For Al2SbAs (P-4m2), which strain along [001] under uniaxial stress gives a mean nearest-neighbour distance of 2.557 Å, within 0.001 Å? Each run is a PET-OMat-S calculation in UPET. The set of possible settings is fixed. It consists of -2.4, -1.2, 0, +1.2 and +2.4 %.

At 0 %, the first run gives 2.559 Å. Because stretching a crystal usually moves its atoms apart and the current value is too high, the next setting to try is -2.4 %. This yields 2.554 Å.

By a linear estimate the target lies near -1.0 %. The nearest setting available is -1.2 %. Result: 2.556 Å. The result is close enough to the target 2.557 Å. No further run is needed.